This search varies the pressure for TiAl (WC type). The target is a lattice parameter a of 2.754 Å, give or take 0.005 Å. The calculations use AM05 in SIESTA 5.4.2. We can run at 0, 4, 8 and 12 GPa. No other settings are possible.

A run at 0 GPa comes first. It gives 2.852 Å. The current value is too high. The next setting follows from physics, because pressure usually shortens the lattice parameters. We choose 4 GPa. It yields 2.815 Å. A straight line through the last two runs reaches the target at about 10.6 GPa. The nearest available setting is 12 GPa. It gives 2.754 Å. This result meets the target. The search stops after three runs.